Finding the biaxial strain in the (100) plane that gives V3CrO8 (C2/m) the wanted density

At which biaxial strain in the (100) plane does the density of V3CrO8 (C2/m) reach 4.520 g/cm³, within 0.007 g/cm³? I ran PET-OMat-S calculations in UPET 0.3.1 to find out. The runs are limited to the following settings: -1.5, 0, +1.5 and +3 %.

At 0 % the result is 4.477 g/cm³. The value so far is too low. Since stretching a crystal usually lowers its density, the next run goes to −1.5 %, which gives 4.518 g/cm³. Good enough. The search ends here, after two runs in total.